### A crystal with a specified Debye temperature from among crystals of three elements

Among 10 crystals of three elements, we searched for one with a Debye temperature of 683.3 K, within 10.0 K, calculating one candidate at a time with UPET at the PET-MAD-S 1.6 level.

Earlier calculations provide the volume per atom for every candidate, as summarized below.

```
candidate  structure  volume per atom (Å³)
Ga2In3N5        C2/m                  11.4
ScNbMo2         P2/m                  17.4
Zr4Hf3N7        C2/m                  11.9
PtSn3S8         R-3m                  23.0
NbMo2N3        P-6m2                  10.3
TiTaGe2         P4mm                  16.6
Hf3Ge3N8        Imm2                  11.8
AlB4N5           R3m                   6.8
Al3As2P        I-4m2                  22.1
HfNbN2         P-6m2                  11.1
```

Earlier results for crystals of three elements show that those with a larger volume per atom mostly have a lower Debye temperature. This guides the choice among the candidates.

We began with Ga2In3N5, whose Debye temperature comes out as 517.7 K. The value lies below the target, and the next candidate, NbMo2N3, has a smaller volume per atom of 10.3 Å³. It yields 689.0 K. The search therefore ends with this crystal, which is the one that was sought.